Candidates among silicon-doped crystals for a set maximum gap near the Fermi level

PBE calculations in the unnamed plane-wave code are run on 11 silicon-doped crystals, one at a time, until one shows a maximum gap near the Fermi level of 0.53 eV within 0.06 eV.

The table lists the distance to the site's neighbours of each candidate, taken from earlier calculations.

```json
[
  {"candidate": "BP", "crystal structure": "I-4m2", "defect": "Si-doped, +1.5% biaxial strain in the (001) plane, cell of 32 atoms", "mean distance to neighbours (Å)": 2.20},
  {"candidate": "AgBiP2S6", "crystal structure": "–", "defect": "Si-doped, sheet, cell of 30 atoms", "mean distance to neighbours (Å)": 2.17},
  {"candidate": "NaSnP", "crystal structure": "Cmc2_1", "defect": "Si-doped, +1% biaxial strain in the (10-10) plane, cell of 24 atoms", "mean distance to neighbours (Å)": 2.83},
  {"candidate": "Ga3As2P", "crystal structure": "I-4m2", "defect": "Si-doped, cell of 30 atoms", "mean distance to neighbours (Å)": 2.40},
  {"candidate": "Sc3InN4", "crystal structure": "C2/m", "defect": "Si-doped, cell of 32 atoms", "mean distance to neighbours (Å)": 2.08},
  {"candidate": "AlInO3", "crystal structure": "P6_3/mmc", "defect": "Si-doped, cell of 30 atoms", "mean distance to neighbours (Å)": 1.78},
  {"candidate": "AlGa2InO6", "crystal structure": "Cm", "defect": "Si-doped, cell of 30 atoms", "mean distance to neighbours (Å)": 1.67},
  {"candidate": "Mg2As2O7", "crystal structure": "C2/m", "defect": "Si-doped, cell of 33 atoms", "mean distance to neighbours (Å)": 1.64},
  {"candidate": "ScAlIn2N4", "crystal structure": "P-42m", "defect": "Si-doped, cell of 32 atoms", "mean distance to neighbours (Å)": 1.80},
  {"candidate": "AlGaInN3", "crystal structure": "Cm", "defect": "Si-doped, cell of 36 atoms", "mean distance to neighbours (Å)": 1.80},
  {"candidate": "AlGa4In3P8", "crystal structure": "Pm", "defect": "Si-doped, cell of 32 atoms", "mean distance to neighbours (Å)": 2.33}
]
```

Earlier results for silicon-doped crystals show that those with a larger distance to the site's neighbours mostly have a smaller maximum gap near the Fermi level. This guides the choice. The search starts with Si-doped AgBiP2S6, which yields 1.68 eV. The value is too high. Moving to a larger distance to the site's neighbours, we take Si-doped NaSnP, whose distance to the site's neighbours is 2.83 Å, and obtain 0.35 eV. The last result is below the target, so Si-doped Ga3As2P follows, whose distance to the site's neighbours of 2.40 Å is smaller. It yields 0.65 eV. No untried candidate has a distance to the site's neighbours between 2.40 Å and 2.83 Å, which is where the results and the search rule place the wanted crystal. The search therefore stops here. Of all results, the one for Si-doped Ga3As2P came closest, with 0.65 eV.